Here, 11 crystals of four elements are candidates. One of them should have an effective electron mass of 0.48 mₑ, within 0.04 mₑ. The candidates are calculated one by one with r2SCAN, using VASP.

Earlier work provides minimum direct gap for each candidate, as listed in the following table.

\begin{tabular}{lr}
\hline
candidate & minimum direct gap (eV) \\
\hline
AlInCu2O4 (P2/m) & 1.51 \\
RbYSO (Pmm2) & 1.81 \\
YAlGa6N8 (C2/m) & 0.68 \\
YCu3Bi2O6 (C2/m) & 1.91 \\
HfAg2PbO4 (P-6m2) & 0.75 \\
LuScB2S6 (R-3) & 2.38 \\
BaSrTi2O6 (I4mm) & 2.25 \\
AlGa3In2As6 (Cm) & 0.69 \\
Al2In4SbP5 (Cm) & 0.52 \\
Y2CuPSe2 (I-4m2) & 1.40 \\
HfSnPb2O6 (Fm-3m) & 3.10 \\
\hline
\end{tabular}

The choice is guided by earlier results for crystals of four elements. In these, a larger minimum direct gap mostly went with a larger effective electron mass.

The first choice is AlGa3In2As6, with a result of 0.05 mₑ.

This is too low. So a crystal with a larger minimum direct gap is taken next: AlInCu2O4, with 1.51 eV. It gives 0.57 mₑ.

From a straight line through the last two results, about 1.37 eV is expected for the minimum direct gap. Y2CuPSe2 is nearest among those left, with 1.40 eV. It gives 1.01 mₑ.

The rule of thumb fails for Y2CuPSe2. Its result lies further from the target. The minimum direct gap alone is not enough. The search proceeds. Since the value is too high, we choose HfAg2PbO4, whose minimum direct gap is smaller, at 0.75 eV. Its result is 0.46 mₑ.

The target of 0.48 mₑ is met by this crystal. The search stops here.